# Selecting a crystal with a target mean nearest-neighbour distance from crystals of three elements

Among 11 crystals of three elements, the aim was to find one with a mean nearest-neighbour distance of 2.44 Å within 0.05 Å. The mean nearest-neighbour distance was calculated for one candidate at a time with SevenNet-0+D3(BJ) in SevenNet.

The search was guided by the known mean atomic mass of each candidate, given in the table below.

\begin{tabular}{lrr}
\hline
candidate & structure & mean atomic mass (u) \\
\hline
W2SeS3 & Pmc2\_1 & 90.5 \\
AlGaO3 & R32 & 28.9 \\
BiSbTe3 & Cm & 142.7 \\
Bi3SbTe6 & Cm & 151.4 \\
KLaO2 & R-3m & 52.5 \\
LiTaO2 & P6\_3/mmc & 55.0 \\
BaInAs & P3m1 & 109.0 \\
Si3GeO8 & Cmmm & 23.7 \\
RhAsTe & P2\_13 & 101.8 \\
CaTiO3 & P4mm & 27.2 \\
SiGe3O8 & P2 & 31.2 \\
\hline
\end{tabular}

For crystals of three elements, previous results indicated that a higher mean atomic mass was mostly accompanied by a larger mean nearest-neighbour distance. This trend was used to choose the next candidate.

The first candidate was BiSbTe3, for which the mean nearest-neighbour distance came out as 3.05 Å. As the last result was too high, the search moved to a lower mean atomic mass and took W2SeS3 (90.5 u), giving 2.42 Å. The target was reached with W2SeS3, which gave 2.42 Å after two runs in total.